## Among crystals of three elements, a crystal with the wanted density

We search 10 crystals of three elements for a density of 5.4 g/cm³, within 0.1 g/cm³, and calculate the density for one candidate at a time with PET-OMAD-S in UPET 0.3.1.

The following table gives the mean atomic mass for each candidate, which is known before the search.

```
candidate  structure  mean atomic mass (u)
WTeO6          Fm-3m                  50.9
HfNbO4          Pmmn                  55.9
YVAl6           Cmmm                  37.7
TiZnPt2      Heusler                 125.9
LaY5O9            Cm                  48.5
ZrTi7N4         Amm2                  40.2
Ga3SbAs2        Imm2                  80.1
Cd4Te3S        P-43m                 108.1
GaCuTe2         R-3m                  97.1
Hg2GeSe4        Aem2                 112.8
```

To choose the next candidate, I rely on earlier results for crystals of three elements: those with a higher mean atomic mass mostly have a higher density.

The search opens with HfNbO4, which gives 8.8 g/cm³. Since the last value is too high, the next candidate is YVAl6, with a lower mean atomic mass of 37.7 u. We obtain 3.8 g/cm³. The last two results suggest, by a straight line, a mean atomic mass of about 43.5 u for the target. Among the candidates left, ZrTi7N4 (40.2 u) is nearest, and its result is 5.3 g/cm³. At 5.3 g/cm³, ZrTi7N4 matches the target of 5.4 g/cm³ within the tolerance. In all, we make three runs.